**Search over share of Bi replaced by Sb for a target lattice parameter c in InBi (P4/nmm)**

Calculations with LDA in VASP are used to find the share of Bi replaced by Sb at which the lattice parameter c of InBi (P4/nmm) equals 4.8690 Å to within 0.0040 Å. The available settings are limited to 0, 25, 50, 75 and 100 %, and no runs are possible in between.

The initial calculation is made at 100 % and returns 4.7560 Å. With 50 %, the next run gives 4.8476 Å. This follows from the first run, which used the outermost setting and returned a value that was too low, so only one side of the range was left to search. The last step went the right way but not far enough. The next run, at 25 %, gives 4.8708 Å. The search ends here, since the result is close enough to the target. Total: three runs.